Which of these 10 films with (010) faces that contain molybdenum reaches a surface energy of 2.71 J/m² (within 0.06 J/m²)? We check one candidate after another with PET-OMat-S calculations in UPET. For each candidate, the mean nearest-neighbour distance is already known from earlier calculations:

\begin{tabular}{lrrr}
\hline
candidate & crystal structure & film & mean nearest-neighbour distance (Å) \\
\hline
ZrMoP2(010) & Imm2 & 5.1 Å & 2.46 \\
WMoSi3Ge(010) & Amm2 & 9.2 Å & 2.56 \\
MnMo(010) & Cmmm & 16.9 Å & 2.56 \\
TiCu2Mo(010) & Pmn2\_1 & 9.6 Å & 2.50 \\
FeMo(010) & Cmme & 6.3 Å & 2.52 \\
MoCS(010) & Cmc2\_1 & 20.2 Å & 1.88 \\
AlWMo2N4(010) & Cm & 6.2 Å & 1.91 \\
MoSi2C3(010) & Imm2 & 4.8 Å & 1.82 \\
NbW2Mo3(010) & Cmm2 & 4.5 Å & 2.58 \\
W5Mo(010) & Cmmm & 9.0 Å & 2.68 \\
\hline
\end{tabular}

The choice is guided by a trend seen in earlier results for films with (010) faces that contain molybdenum: the ones with a larger mean nearest-neighbour distance mostly have a higher surface energy.

The first candidate, WMoSi3Ge(010), gives 1.84 J/m².

The result is below the target, so we move to a larger mean nearest-neighbour distance and try W5Mo(010), at 2.68 Å. It gives 3.11 J/m².

A linear estimate based on the last two results lands at a mean nearest-neighbour distance of about 2.64 Å. The nearest remaining candidate, NbW2Mo3(010) (2.58 Å), gives 2.71 J/m².

This is close enough to the target of 2.71 J/m², so the search ends with this crystal after three runs.